Among 10 crystals that contain lithium, a crystal with a maximum zone-centre phonon frequency without LO shift of 511 cm⁻¹, to within 20 cm⁻¹, was sought. Candidates were calculated one after another with PBEsol, using VASP 6.6.1. Values of the volume per atom for each candidate were available from earlier calculations and are listed in the following table.

| candidate | structure | volume per atom (Å³) |
|---|---|---|
| LiRuPb2 | Heusler | 18.77 |
| Na2Li2TeO | R-3m | 20.22 |
| LiBr | wurtzite | 24.50 |
| LiAlH4 | P-43m | 10.71 |
| Li2TaSbO6 | R-3 | 10.53 |
| NaLiMoSnO6 | R3 | 11.15 |
| Li4CuAuSb2 | R3m | 16.25 |
| Li3Al | I4/mmm | 16.61 |
| Li2SnF6 | P-31m | 10.78 |
| LiCu2P2 | I4/mmm | 13.93 |

Earlier work on crystals that contain lithium had shown a general tendency for a larger volume per atom to accompany a lower maximum zone-centre phonon frequency without LO shift, and the search followed this tendency.

The first candidate was LiBr, whose maximum zone-centre phonon frequency without LO shift came out as 337 cm⁻¹. Being too low, the result led to the choice of LiRuPb2, a crystal with a smaller volume per atom of 18.77 Å³, which yielded 266 cm⁻¹. The result for LiRuPb2 moved away from the target, contrary to the rule of thumb, which showed that the volume per atom was not the only factor. As the value fell short of the target, the next candidate was Li4CuAuSb2, whose volume per atom was smaller at 16.25 Å³. The result was 385 cm⁻¹. A straight line through the last two results put the target at a volume per atom of about 13.58 Å³. Of the candidates left, LiCu2P2 came nearest, at 13.93 Å³, and it gave 525 cm⁻¹. This crystal satisfied the requirement of 511 cm⁻¹, and the search closed after four runs.